### Selecting from crystals that contain aluminium by elastic constant C12

Calculations with LDA in CP2K, one candidate at a time, are to find which of 9 crystals that contain aluminium has an elastic constant C12 of 46 GPa within 2 GPa.

Earlier calculations supply the formation energy of the candidates, which the table below collects.

```
candidate         formation energy (eV/atom)
AlNi (CsCl type)                       -0.70
Al2TeSe (R3m)                          -0.51
AlGa2SbP2 (P3m1)                       -0.32
Al3Sb2As (P3m1)                        -0.26
AlIn2AsP2 (P3m1)                       -0.30
AlGaS3 (R3c)                           -0.98
ScAlP2 (P3m1)                          -0.73
AlGa2As2P (P3m1)                       -0.42
Al3BiSbAs (P3m1)                       -0.18
```

For crystals that contain aluminium, earlier results show that a higher formation energy mostly goes with a lower elastic constant C12, and this guides the choice.

The first candidate is Al3BiSbAs, with an elastic constant C12 of 36 GPa. Since the result is too low, Al3Sb2As is taken next, with its lower formation energy of -0.26 eV/atom. It gives 37 GPa. A linear estimate from the last two results places the target near a formation energy of -0.98 eV/atom. The closest remaining candidate is AlGaS3 (-0.98 eV/atom), which gives 80 GPa. A straight line through the last two results puts the target at a formation energy of about -0.41 eV/atom. Of the crystals left, AlGa2As2P comes nearest, at -0.42 eV/atom, and gives 48 GPa. The result meets the target of 46 GPa within the tolerance, so this is the crystal sought.